Finding the strain along [1-100] under uniaxial stress that gives MoN2 (P6_3/mmc) the band gap I want

To find the strain along [1-100] under uniaxial stress at which MoN2 (P6_3/mmc) has a band gap of 1.619 eV (within 0.007 eV), I ran a series of GLLB-SC calculations with GPAW 26.7.0. The geometries used here come from an earlier relaxation with r2SCAN. The choice is restricted to 0, +0.8, +1.6 and +2.4 %, since those are the only settings at which runs can be made.

The search begins at +1.6 %, which gives 1.533 eV.

The value is below the target. With only one run there is no way to know which direction helps, so a second calculation at 0 % follows and yields 1.623 eV.

That meets the target within the tolerance, so we can stop here.